Tuning the minimum direct gap of Ba2Bi2O5 (P2_1/c) by biaxial strain in the (001) plane

To establish the biaxial strain in the (001) plane at which the minimum direct gap of Ba2Bi2O5 (P2_1/c) equaled 2.12 eV to within 0.01 eV, a series of PBE calculations was run in VASP 6.6.1. Only the settings -2.4, -1.2, 0, +1.2 and +2.4 % were available for the calculations.

A first calculation was performed at -2.4 % and yielded 2.24 eV. With the first result too high at an end of the available range, all remaining candidates lay on a single side. -1.2 % was tried next and gave 2.18 eV.

A linear estimate based on the last two runs gave about 0.0 %, and the next calculation was made at the nearest setting, 0 %. It gave 2.13 eV. This met the target of 2.12 eV within the tolerance, completing the search after three runs.

The following table records every run described above, in chronological order.

| strain (%) | minimum direct gap (eV) |
|---|---|
| -2.4 | 2.24 |
| -1.2 | 2.18 |
| 0 | 2.13 |